### Tuning the lattice parameter c of Ag2Pt3 (C2/m) through the share of Ag replaced by Cd

Our task concerns Ag2Pt3 (C2/m). We look for the share of Ag replaced by Cd at which its lattice parameter c is 6.306 Å, within 0.002 Å. The calculations use PET-MAD-S 1.6 and run in UPET. Keep in mind that only a few settings are available. They are 0, 8.33, 12.5 and 25 %.

Our starting point is 0 %. There the calculation gives 6.302 Å.

A result that is too low at the outermost setting leaves only one direction open. The subsequent run therefore used 8.33 %, for which the value was 6.313 Å. Between 0 % and 8.33 % there are no more settings to try. The target of 6.306 Å sits between their two results. Both results fall outside the tolerance. We report 0 % as the closest, with 6.302 Å. A straight line through both results meets the target near 3.0 %.